Finding the pressure that gives ZrTiN2 (P4/mmm) the wanted Fermi velocity

The question is simple to state: what pressure gives ZrTiN2 (P4/mmm) a Fermi velocity of 7.22 ×10⁵ m/s, to within 0.01 ×10⁵ m/s? Calculations with PBE in Quantum ESPRESSO provide the answer. The settings at which I am able to carry out runs are 0, 1.5, 3 and 6 GPa.

A run at 0 GPa comes first, and it yields 7.04 ×10⁵ m/s. My first run used a setting at the end of the range, and its value came out too low. Only settings on one side remain, so I try 3 GPa next, which gives 7.13 ×10⁵ m/s. A linear estimate based on the last two runs gives about 6.0 GPa. Since 6 GPa is the nearest setting available, I run it and find 7.22 ×10⁵ m/s. This result lies within the tolerance of the target value, so no further run is needed.